At which pressure does LaYSc2O6 (Pm) reach a density of 5.032 g/cm³, within 0.010 g/cm³? SevenNet-l3i5 calculations in SevenNet answer this. The calculations can be run at 0, 1.5, 3 and 4.5 GPa and at no other setting.

The run at 1.5 GPa comes out at 4.996 g/cm³.

Pressure raises the density. With the value too low, the search moves to 4.5 GPa, which gives 5.296 g/cm³.

The results at 1.5 GPa and 4.5 GPa bracket the target, so 3 GPa is tried next: 5.071 g/cm³.

Between neighbouring settings 1.5 GPa and 3 GPa the result passes 5.032 g/cm³ without coming within the tolerance. Best: 1.5 GPa, 4.996 g/cm³. Interpolated estimate: about 2.2 GPa.